Using PBE in CP2K 2026.2, we search for the share of Al replaced by Ga that brings the lattice parameter b of Al3SbAs2 (Imm2) to 12.5363 Å, accepting any result within 0.0020 Å. We can run the calculation at 0, 16.7, 50, 83.3 and 100 %, but not at settings between these values.

Our first calculation was done at 50 %. It gives 12.5440 Å. The value is above the target. With only one point we cannot yet see the direction, so the next run was at 0 %, giving 12.5288 Å. A straight line through the last two runs reaches the target at about 25 %. The nearest setting available is 16.7 %, and it gives 12.5354 Å. The value is within the tolerance, and we stopped the search at this point, after three runs in total.